For GaAlSb2 (P3m1), the share of Al replaced by In is sought at which the lattice parameter c equals 7.2231 Å to within 0.0100 Å. The calculations use PBE in VASP 6.6.1. Only the settings 0, 25, 50, 75 and 100 % are available for runs.

The search begins at 50 %, with a result of 7.3484 Å. Too high. With one run only, the direction is unclear, and a second run at 75 % is made. It yields 7.4149 Å.

A linear estimate through the two latest runs gives about 3 %. The run at the nearest setting, 0 %, yields 7.2223 Å. Since this is within the tolerance, the search is closed, having taken three runs in total.